### Which strain along [001] under uniaxial stress gives MgCdTe2 (P-4m2) the wanted volume per atom

The question is at which strain along [001] under uniaxial stress the volume per atom of MgCdTe2 (P-4m2) reaches 35.479 Å³, within 0.020 Å³. I answered it with SevenNet-l3i5 calculations in SevenNet 0.13.0. Settings other than -2.4, -1.2, 0, +1.2 and +2.4 % cannot be run.

Starting at +2.4 % gives 35.571 Å³. The value so far is too high. Since stretching a crystal usually gives it more volume, the next run was 0 %, which gave 35.411 Å³. A linear estimate through the last two runs gives about +1.0 %. +1.2 % is the nearest setting there, with 35.492 Å³. The result is within the tolerance. The search is finished after three runs.